In this exercise, we look for the biaxial strain in the (001) plane at which Al3Pt5 (Pbam) has a density of 15.18 g/cm³, to within 0.03 g/cm³. The calculations use PBEsol in VASP. In this exercise, calculations are limited to -2.4, -1.2, 0, +1.2 and +2.4 %.

Our first run is at 0 %. The result is 15.24 g/cm³. The current value is too high. We know that stretching a crystal usually lowers its density. That points to +2.4 % as the next setting, and it gives 14.94 g/cm³.

With the target bracketed by 0 % and +2.4 %, the next setting is +1.2 %. It gives 15.09 g/cm³. No setting reaches the target. The neighbouring settings 0 % and +1.2 % give results on either side of 15.18 g/cm³, but neither is within the tolerance. The closest is 0 %, with 15.24 g/cm³. A straight line between the two results reaches 15.18 g/cm³ at about +0.5 %.